Among 16 films that contain nitrogen, the aim was to find one with a band gap of 3.15 eV within 0.10 eV. The band gap was calculated for one candidate at a time with r2SCAN+rVV10 in the unnamed code. For each candidate, the mean nearest-neighbour distance was already available from earlier calculations and is listed here.

```
candidate         crystal structure                   film  mean nearest-neighbour distance (Å)
RuWN(100)                    P4/nmm                  7.0 Å                                 2.18
V8N(100)                   P4_2/mnm                  8.6 Å                                 2.20
ZrTi5N6(100)                   C2/m                  6.4 Å                                 2.09
ZrHfTiN3(010)                  Imm2                  9.0 Å                                 2.14
MgSc2N(10-10)              P6_3/mmc                  8.3 Å                                 2.38
ScN(110)                zinc blende                 10.3 Å                                 2.06
WMoN2(11-20)                   P3m1                  7.3 Å                                 1.98
AlN(110)                zinc blende                  9.3 Å                                 1.84
ZnMoN2(11-20)              P6_3/mmc                  5.8 Å                                 1.92
ZrZnN2(11-20)                  P3m1                  9.8 Å                                 1.97
AlGa3PN3(010)                    Cm                  5.0 Å                                 1.92
Si2N2O(010)                  Cmc2_1                 11.0 Å                                 1.65
Al2PN(11-20)                   P3m1                 10.5 Å                                 1.97
Al3GaP2N2(11-20)               P3m1                  5.2 Å                                 2.02
YScIn2N4(11-20)                   –  7 Å, Y at the surface                                 2.10
ScInN2(110)                  P4/mmm                  9.1 Å                                 2.22
```

The choice was guided by earlier results for films that contain nitrogen, in which a larger mean nearest-neighbour distance mostly went with a smaller band gap. Starting with ScInN2(110), we obtained 0.39 eV. The next candidate, AlN(110), was chosen for its smaller mean nearest-neighbour distance of 1.84 Å, because the previous value was too low. It gave 3.10 eV. This matched the target of 3.15 eV within the tolerance, so this crystal was the one being looked for.